To find the biaxial strain in the (0001) plane that brings the volume per atom of AlGa3AsP3 (R3m) to 20.895 Å³ (within 0.060 Å³), I ran a series of PBEsol calculations in VASP. My runs are limited to 0, +1, +2 and +3 %, with nothing in between.

At +1 % the first calculation gives 21.101 Å³. The current value is too high. I went to 0 % because stretching a crystal usually gives it more volume, and that run returned 20.783 Å³. I ended up bracketing 20.895 Å³ between 0 % and +1 %. These are adjacent settings and neither gets within the tolerance. Of the two, 0 % comes closest at 20.783 Å³, and linear interpolation puts the target at about +0.4 %.